At which biaxial strain in the (0001) plane does the volume per atom of LiNiO2 (R-3m) reach 8.87 Å³, within 0.02 Å³? We answer this with calculations using PET-OMat-S in UPET. Only a fixed set of settings is available. These are -1.6, -0.8, 0, +0.8 and +1.6 %.

We begin with 0 %. This gives 8.68 Å³. Our value is too low. It is known that stretching a crystal usually gives it more volume. This points to +0.8 % as the next setting. With +0.8 %, the value is 8.77 Å³. The last two runs give a linear estimate of about +1.69 %. The nearest available setting is +1.6 %. There we get 8.87 Å³. The result agrees with 8.87 Å³ within the tolerance. The search ends after three runs.